Search among crystals that contain lithium for a given mean nearest-neighbour distance

The target was a mean nearest-neighbour distance of 3.055 Å, within 0.030 Å, among 13 crystals that contain lithium. Each candidate was calculated separately with PBE+D3(BJ) in CP2K. The known values of mean atomic mass for the candidates were:

| candidate | structure | mean atomic mass (u) |
|---|---|---|
| LiSbO2 | R-3m | 40.17 |
| Li2AgN | P4/mmm | 33.94 |
| LiHgP | half-Heusler | 79.50 |
| Li3PSe3S | Cm | 40.10 |
| LiBiO3 | R-3c | 52.78 |
| Li7InO4 | Pmmm | 18.95 |
| LiInTe2 | I-42d | 94.24 |
| Li3PSe2S2 | Fmm2 | 34.23 |
| LiCl | wurtzite | 21.20 |
| Li2CdGeO4 | C2/m | 32.86 |
| LiNO2 | Imm2 | 13.24 |
| LiAu | CsCl type | 101.95 |
| LiPb | CsCl type | 107.07 |

In earlier results for crystals that contain lithium, those with a higher mean atomic mass had mostly shown a larger mean nearest-neighbour distance. The candidates were selected on this basis.

1. The search started with Li2CdGeO4, for which the result was 2.000 Å.
2. This was too low, so a crystal with a higher mean atomic mass came next: LiPb, with 107.07 u. It gave 3.041 Å.

This crystal was the one sought, and no further candidates were examined.